### Screening crystals of space group Cmmm for a target formation energy

Among 11 crystals of space group Cmmm, which reaches a formation energy of -2.69 eV/atom to within 0.08 eV/atom? SIESTA calculations with vdW-DF-cx, one candidate at a time, will tell. Earlier calculations give the following volumes per atom for the candidates.

```
candidate	volume per atom (Å³)
CaZnCu4	15.12
TiIrO4	10.62
MgCoF4	11.61
GaCuO2	12.65
HfTiSi2	15.96
TaNbAl6	15.89
InWO4	12.31
BiSbO4	14.94
W2MoO9	15.16
ZrSi	17.77
VAl	14.05
```

Earlier results for crystals of space group Cmmm show that those with a larger volume per atom mostly have a higher formation energy. This guides the choice of candidates.

Starting with BiSbO4, the formation energy comes out at -1.22 eV/atom. The value exceeds the target, so the next candidate has a smaller volume per atom. MgCoF4, at 11.61 Å³, gives -2.71 eV/atom. This is the crystal that was looked for. Total: two runs.